Finding the biaxial strain in the (0001) plane at which ScGaAu (P6_3mc) reaches a set strain normal to the plane

The task is to find the biaxial strain in the (0001) plane at which ScGaAu (P6_3mc) has a strain normal to the plane of −0.9 %, to within 0.2 %. I use PBE in VASP 6.6.1 for the runs. Runs are possible at -1.6, -0.8, +0.8 and +1.6 %, and at no settings outside this list.

The run at −0.8 % comes first and gives 1.0 %.

At this point the result was too high. It is known that a crystal that is stretched in a plane usually gets thinner across it, so the next run used +0.8 % and gave −1.0 %.

That is within the tolerance, so the search stops here.

If I interpolate between the runs, exactly −0.9 % corresponds to roughly +0.720 %.